We ask which of 11 crystals that contain antimony has a minimum direct gap of 3.09 eV, within 0.20 eV, and calculate the minimum direct gap one candidate at a time with PBE0@PBE in GPAW. A relaxation with PBEsol precedes these calculations and fixes the structures. Each candidate comes with a known mean atomic mass, listed below.

\begin{tabular}{lrr}
\hline
candidate & structure & mean atomic mass (u) \\
\hline
Al2GaSb2As & Cm & 73.7 \\
K2TaSbO6 & P4/mmm & 47.7 \\
B2SbP & R3m & 43.6 \\
K3Sb & P6\_3/mmc & 59.8 \\
Al2GaSb3 & P3m1 & 81.5 \\
Li2TaSbO6 & R3 & 41.3 \\
Al3Sb2As & P3m1 & 66.6 \\
Al2GaSb3 & Imm2 & 81.5 \\
Ca3SbAs & Pm-3m & 63.4 \\
Li2TaSbO6 & R-3 & 41.3 \\
SrMg2Sb2 & P-3m1 & 76.0 \\
\hline
\end{tabular}

The search draws on earlier results for crystals that contain antimony, in which the minimum direct gap is mostly smaller where the mean atomic mass is higher.

Al2GaSb3 (Imm2) comes first and gives 2.18 eV. The value falls short, so we move to Al2GaSb2As, with a lower mean atomic mass of 73.7 u. It returns 1.54 eV. The rule of thumb fails for Al2GaSb2As, whose result moves away from the target, showing that the mean atomic mass does not settle everything. The search proceeds. Since the value lies below the target, we choose a lower mean atomic mass and calculate K3Sb (59.8 u), which gives 1.65 eV. Too low. The next candidate, B2SbP, has a lower mean atomic mass (43.6 u) and yields 2.97 eV. It is the crystal the search is after, so no further candidate is checked.